Matching a target volume per atom within crystals of two elements

The task is to find, among 15 crystals of two elements, one with a volume per atom of 24.1 Å³ within 1.0 Å³. Each candidate is calculated in turn with PBE in VASP.

The mean atomic mass of each candidate is already known:

| candidate | structure | mean atomic mass (u) |
|---|---|---|
| MoH6 | F222 | 14.57 |
| GaIn | Cmmm | 92.27 |
| Si6I | Pm-3m | 42.20 |
| Ta4W | R-3m | 181.53 |
| InSe | R3m | 96.90 |
| KPt | CsCl type | 117.09 |
| GaSb2 | Pn-3m | 104.41 |
| ZnO | I4_1md | 40.69 |
| BiTe4 | P-43m | 143.88 |
| GdO4 | P-43m | 44.25 |
| CdI2 | CdI2 type | 122.07 |
| HfAs4 | P4/mmm | 95.64 |
| Li2F | I4_1/amd | 10.96 |
| SnH2 | I4_1/amd | 40.24 |
| Ti3Ta5 | Cmmm | 131.04 |

Since earlier results for crystals of two elements mostly pair a higher mean atomic mass with a larger volume per atom, this trend directs the search.

Candidate one, BiTe4, has a volume per atom of 36.6 Å³.

Above the target: a lower mean atomic mass is needed, and GaIn, at 92.27 u, gives 23.7 Å³.

The search therefore ends here, after two runs, with the crystal that reaches 24.1 Å³.